Using G0W0@PBE in VASP 6.6.1, the minimum direct gap was calculated for one candidate at a time, to find which of 8 crystals that contain indium reaches 2.229 eV, within 0.100 eV. The geometries used here come from an earlier relaxation with LDA, not with the method that produced the tabulated values.

The table below gives the mean atomic mass of each candidate, which is known beforehand.

```
candidate,structure,mean atomic mass (u)
ScGaIn2O6,R3,44
LiInO2,P6_3/mmc,38
ScAlInN3,P3m1,38
AlGa2InS6,R3,47
NaInF4,R-3m,36
In3AsP2,Imm2,80
AlInO3,R3c,38
Sc2AlInO6,R3,33
```

Within crystals that contain indium, the mean atomic mass and the minimum direct gap have mostly moved in opposite directions in earlier results: a higher mean atomic mass, a smaller minimum direct gap. That helps decide where to look.

The search begins with LiInO2, which gives 3.405 eV. The result lies above the target. We therefore moved to a higher mean atomic mass and tried AlGa2InS6 (47 u), which gives 2.273 eV. That matches the target of 2.229 eV, and the search ends with this crystal.